At which strain along [0001] under uniaxial stress does the density of Zr2Mo2SiC3 (P6_3mc) reach 7.286 g/cm³? We allow a tolerance of 0.004 g/cm³ and find the answer with PBEsol calculations in the unnamed plane-wave code. It helps to know from the start that runs are possible only at -3, -2, -1 and 0 % and at no setting in between.

The search starts at 0 %, where the result is 7.225 g/cm³.

Let us use what we know from physics. The current value is too low, and stretching a crystal usually lowers its density. That points us toward -2 %, and the calculation gives 7.283 g/cm³.

We have reached 7.286 g/cm³ within the tolerance, and the search ends here.